# Search over pressure for a target effective hole mass of Li2MoGeO6 (R-3)

The pressure giving an effective hole mass of 1.90 mₑ ± 0.01 mₑ for Li2MoGeO6 (R-3) is sought. Runs are made with optB88-vdW in CP2K. Prior to these calculations, all structures had been relaxed with r2SCAN. The available settings are limited to 0, 2, 4, 6 and 8 GPa.

The first run is made at 0 GPa. Result: 1.99 mₑ.

The first run was made at an end of the available range and gave a value that was too high, so only settings on one side remain. 2 GPa was run next and gave 1.96 mₑ.

The linear estimate is about 6.0 GPa. Nearest setting: 6 GPa. Result: 1.90 mₑ.

The value is within the tolerance, and the search was stopped here, after three runs.